Calculations with HSE06 in the unnamed code, carried out for one candidate at a time, are used to find which of 14 crystals that contain nitrogen has a band gap of 0.75 eV within 0.10 eV. The table below lists the mean nearest-neighbour distance of each candidate, taken from earlier calculations.

```
candidate	structure	mean nearest-neighbour distance (Å)
Li2SeC2SN2	P1	1.494
TaMoN2	Pmma	2.171
AgPN2	I-42d	1.829
HfCdN2	P3m1	2.178
Ta2V2CN	P3m1	2.062
Y3CdN	Pm-3m	2.612
GaIn4N5	R-3m	2.267
ZrHfNb2N4	P3m1	2.208
Ta2Nb2CN	P3m1	2.169
Sc2AlN3	C2/c	2.125
Sc3AlN4	P-43m	2.000
AlIn3N4	P-43m	2.006
ScInN2	P3m1	2.150
NbAuN2	R-3m	2.061
```

Among crystals that contain nitrogen, a larger mean nearest-neighbour distance has in earlier results mostly gone together with a smaller band gap, and the selection follows this relation. For the first candidate, TaMoN2, the calculation gives 0.00 eV. The value lies below the target. The search therefore moves to NbAuN2, with a smaller mean nearest-neighbour distance of 2.061 Å, and obtains 0.75 eV. The result matches the target of 0.75 eV within the tolerance, so this is the crystal that was looked for.